### Locating a target ionisation energy within films with (110) faces

Target: ionisation energy of 8.770 eV, tolerance 0.200 eV. Candidates: 14 films with (110) faces. Method: HSEsol. Program: VASP. Calculations are made one candidate at a time. Prior to these calculations, all structures were relaxed with r2SCAN.

Table: band gap of each candidate, taken from earlier calculations.

```
candidate        crystal structure             film  band gap (eV)
PbO2(110)                   rutile           14.1 Å            0.7
GaCuS2(110)                  I-42d            7.5 Å            2.6
HfSi2C3(110)                Cmc2_1           14.9 Å            1.0
Ta2O5(110)                    C2/c            9.1 Å            4.4
Ga2GeS(110)                  I-42d           15.8 Å            1.5
CdSiBi2(110)                 I-42d           11.5 Å            0.5
InCuSe2(110)                 I-42d            4.1 Å            2.2
Hf2InPt2Sb(110)              I-42d            4.5 Å            0.3
AlAs(110)              zinc blende           14.1 Å            1.5
ZnSnSb2(110)                 I-42d            8.9 Å            0.6
CuI(110)               zinc blende           19.0 Å            2.7
MgSiAs2(110)                 I-42d           10.5 Å            1.6
BiVO4(110)                I4_1/amd            5.2 Å            4.7
SiGe(110)              zinc blende  5.9 Å, H-capped            2.1
```

Among films with (110) faces, a larger band gap has mostly gone with a higher ionisation energy in earlier results. The next candidate is chosen on this basis.

The search begins with CuI(110), which gives 5.684 eV. To raise the result, BiVO4(110) is chosen, whose band gap is larger (4.7 eV). Its value is 8.848 eV. The search is complete: the crystal sought has been identified after two runs.